From 11 crystals that contain palladium, a crystal is to be identified whose formation energy is −0.452 eV/atom, within 0.020 eV/atom. The formation energy is obtained one candidate at a time from vdW-DF-cx calculations in SIESTA.

The table below lists the mean atomic mass of each candidate, which is already known.

```
candidate              mean atomic mass (u)
LiTiAlPd (F-43m)                         47
ZnPd (R-3m)                              86
NiAgPdSn (Amm2)                          98
Li2InPd (F-43m)                          59
AuPdSn2 (P-3m1)                         135
PdBrCl (R3m)                             74
LiZrAlPd (F-43m)                         58
LiHfAlPd (F-43m)                         80
Pd4SnTe5Se5 (P3m1)                      105
ScPdSb (half-Heusler)                    91
NiPdIr2Ge4 (Pm)                         105
```

The choice is guided by earlier results for crystals that contain palladium: where the mean atomic mass is higher, the formation energy is mostly higher as well.

The first crystal calculated is LiTiAlPd, with a result of −0.555 eV/atom. The value is too low. Taking Li2InPd next, whose mean atomic mass is 59 u and thus higher, gives −0.443 eV/atom. This lies within the tolerance, and the crystal is accordingly the one sought.